# Finding the biaxial strain in the (0001) plane that gives La3Ag3Si2Ge (P-6) the wanted strain normal to the plane

Using PET-OMAD-S in UPET, we look for the biaxial strain in the (0001) plane at which La3Ag3Si2Ge (P-6) has a strain normal to the plane of 0.49 %, give or take 0.10 %. We can only run the calculation at -1, -0.5, +0.5 and +1 %.

At +0.5 %, the first run gives −0.49 %. The value so far is too low. Since a crystal that is stretched in a plane usually gets thinner across it, the next setting to try is −1 %, which gave 1.02 %.

From a straight line through the two latest points, the target should lie near −0.47 %. At −0.5 %, the nearest available setting, we get 0.50 %. That falls within the tolerance, which finishes the search after three runs.